# Tuning the density of ScInN2 (P4/mmm) through the biaxial strain in the (001) plane

The aim is to find the biaxial strain in the (001) plane at which the density of ScInN2 (P4/mmm) reaches 6.517 g/cm³ within 0.010 g/cm³. Each run uses PBEsol in SIESTA. Only the settings -3, -2, -1 and 0 % are available for calculation.

The first run, at -3 %, gives 6.677 g/cm³.

The last result was too high. The relevant physical fact is that stretching a crystal usually lowers its density. Accordingly, -1 % was chosen next. This run gave 6.521 g/cm³. The target is met within the tolerance. The search ends with this run.